Finding a target maximum zone-centre phonon frequency without LO shift among crystals that contain calcium

The task was to find a crystal with a maximum zone-centre phonon frequency without LO shift of 294.1 cm⁻¹, within 30.0 cm⁻¹, among 13 crystals that contain calcium. Calculations used PET-OMat-S in UPET 0.3.1, one crystal after another.

Each candidate had a volume per atom from previous calculations. These values are listed below.

| candidate | volume per atom (Å³) |
|---|---|
| BaCaLi2Sb2 (P-3m1) | 28.2 |
| CaTaTe3 (P6_3/mmc) | 30.1 |
| Ca2VBO6 (R3) | 12.0 |
| Ca2Hg2SeC (P-6) | 22.4 |
| CaLa5 (C2/m) | 38.0 |
| Ca3Te2Se (P-6m2) | 31.0 |
| CaPb3 (Cu3Au type) | 30.6 |
| CaMnPb (P4/nmm) | 26.2 |
| Ca2LaTaO6 (I4/m) | 14.8 |
| CaAl2GeO6 (Fm-3m) | 10.5 |
| CaGaCuP2 (I-4m2) | 18.3 |
| CaAl2C2 (P-3m1) | 13.1 |
| Ca6PbBiN2 (Fm-3m) | 23.8 |

We relied on a trend seen in crystals that contain calcium. Where the volume per atom was larger, the maximum zone-centre phonon frequency without LO shift was mostly lower. The next candidate was picked on that basis.

A first calculation on Ca3Te2Se gave a maximum zone-centre phonon frequency without LO shift of 244.2 cm⁻¹. Too low. The next candidate needed a smaller volume per atom. CaTaTe3 had 30.1 Å³ and gave 165.3 cm⁻¹. Against the rule of thumb, CaTaTe3 took us further from the target. Clearly volume per atom was not the only factor. The search continued. Since the result is too low, the search turns to CaMnPb, whose volume per atom is smaller at 26.2 Å³. Its result is 182.2 cm⁻¹. Below the target. A crystal with a smaller volume per atom was needed. We took Ca2Hg2SeC (22.4 Å³), which gave 302.0 cm⁻¹. This was the one. It met the target of 294.1 cm⁻¹, and the search ended after four runs.